### Shear strain between [001] and [110] as a means to set the minimum direct gap of InAlSb2 (P-4m2)

This section finds the shear strain between [001] and [110] at which InAlSb2 (P-4m2) has a minimum direct gap of 0.42 eV, within 0.01 eV. The runs use LDA in VASP 6.6.1. Runs are available only at 0, +1.5, +3 and +4.5 %.

The search starts at 0 %. This gives 0.56 eV.

Too high a result at the end of the range leaves only one direction open. The first run gave such a result. The next run therefore uses +3 %. It yields 0.49 eV.

The result moved the right way, not far enough. The search goes on to +4.5 %, which gives 0.43 eV.

This lies close enough to the target of 0.42 eV. The search stops after three runs.